Among 13 crystals that contain carbon, we look for one with a density of 12.31 g/cm³ ± 0.30 g/cm³. Candidates are calculated one by one with LDA in GPAW. The mean atomic mass of each candidate is known in advance and given below.

| candidate | mean atomic mass (u) |
|---|---|
| YHfC2 (R-3m) | 72.85 |
| MoSiC2 (P3m1) | 37.01 |
| Ge2PbC3 (P3m1) | 64.75 |
| Ti2Nb4C3 (P-3m1) | 55.93 |
| ZrNbC2 (P4/mmm) | 52.04 |
| WMoGeC (P3m1) | 91.11 |
| Si4GeC3 (P-43m) | 27.63 |
| Si7GeC8 (F-43m) | 22.83 |
| TaVC2 (R-3m) | 63.98 |
| TaNbMoC3 (I4mm) | 67.64 |
| Ti3NbAl2C2 (P3m1) | 39.31 |
| Ta3WC4 (Cmmm) | 96.84 |
| WSiC2 (P6_3mc) | 58.99 |

Among crystals that contain carbon, a higher mean atomic mass has mostly gone with a higher density in earlier results, and the search uses this.

The first candidate is ZrNbC2, with a density of 7.50 g/cm³. This is too low, so the next candidate has a higher mean atomic mass: WMoGeC, at 91.11 u. It gives 12.11 g/cm³. With this result, the crystal fits the target of 12.31 g/cm³, and no further candidates are needed. The search took two runs.